Selection among crystals of space group Pm by Young's modulus

The task is to find, among 12 crystals of space group Pm, one with a Young's modulus within 2.0 GPa of 67.6 GPa. Each candidate requires a separate PBE+D3(BJ) calculation in VASP. Known formation energy of the candidates (earlier calculations):

| candidate | formation energy (eV/atom) |
|---|---|
| ZrHfSe3S | -1.4215 |
| Mo4TeSe7 | -0.6196 |
| GaInS2 | -0.6420 |
| GaIn3Te4 | -0.2667 |
| Ga4Se3S | -0.5933 |
| NbAlBr2N2 | -0.9301 |
| Sb4TeSe3S2 | -0.2713 |
| Ga4Te2SeS | -0.4469 |
| ZrHfSeS3 | -1.5912 |
| GaInSe2 | -0.4931 |
| Hf2PS2Cl | -1.3832 |
| TaReS4 | -1.0088 |

Rule from earlier results, limited to crystals of space group Pm: a higher formation energy mostly goes with a lower Young's modulus. This rule guides the choice.

The first run, on ZrHfSe3S, yields 64.6 GPa.

The value is below the target, which calls for a lower formation energy. ZrHfSeS3, at -1.5912 eV/atom, gives 66.3 GPa.

This crystal is the one sought, and the search ends after two runs.